The task is to determine the biaxial strain in the (001) plane that brings the strain normal to the plane of HfSiGe2O8 (Pm) to -1.0 %, allowing a deviation of 0.2 %. Each run is a SevenNet-0 calculation in SevenNet 0.13.0. Consider only -1.6, -0.8, +0.8 and +1.6 %, since runs at any other setting are not possible here.

We begin at -1.6 % and obtain 1.8 %. The value so far is too high. Since a crystal that is stretched in a plane usually gets thinner across it, the next setting is +0.8 %. It gives -0.9 %. This lies within the tolerance, and the search ends.